This search looks for the share of Te replaced by Se that gives NaSbTe2 (R-3m) a volume per atom of 29.551 Å³. The tolerance is 0.300 Å³. Each run uses PBEsol in VASP. Settings are fixed in advance. They are 0, 25, 50, 75 and 100 %, and runs are possible at these only.

The first run is at 0 %. It gives 30.853 Å³. No setting lies past the one used first. That first value was too high. The search can therefore move in one direction only. It moves to 50 %, which gives 28.307 Å³. The last two runs suggest, on a straight line, a setting of about 26 %. The nearest available one is 25 %. At 25 %, the value is 29.425 Å³. This lies within the tolerance. The search took three runs.